Target: an elastic constant C11 of 230.21 GPa, within 8.00 GPa. Candidates: 11 crystals that contain lanthanum. Each is calculated in turn with SevenNet-l3i5, using SevenNet. Earlier calculations give the volume per atom of each candidate:

| candidate | structure | volume per atom (Å³) |
|---|---|---|
| La2ScIn9 | P-3m1 | 26.182 |
| NaLaHf2O6 | P4/mmm | 13.831 |
| NaLaRu2O6 | P4/mmm | 12.429 |
| La2LuScO6 | R3 | 16.347 |
| RbLaRu2O6 | P4/mmm | 12.861 |
| NaLaTiO4 | I4mm | 13.154 |
| La3SnO | Pm-3m | 26.050 |
| KLaSn2O6 | P4/mmm | 13.838 |
| Ca2LaRuO6 | R-3 | 14.408 |
| LaVSO2 | P4/mmm | 14.959 |
| LaCo2C2 | I4/mmm | 12.550 |

In earlier results for crystals that contain lanthanum, volumes per atom and elastic constants C11 mostly move in opposite directions. A larger volume per atom thus suggests a lower elastic constant C11.

For KLaSn2O6, the first candidate, the elastic constant C11 is 268.16 GPa. The result is above the target. A larger volume per atom is needed, so La2LuScO6 (16.347 Å³) comes next and gives 210.41 GPa. A straight line through the last two results puts the target at a volume per atom of about 15.487 Å³. Of those left, LaVSO2 (14.959 Å³) is nearest and gives 230.72 GPa. That is the crystal we were looking for, found after three runs.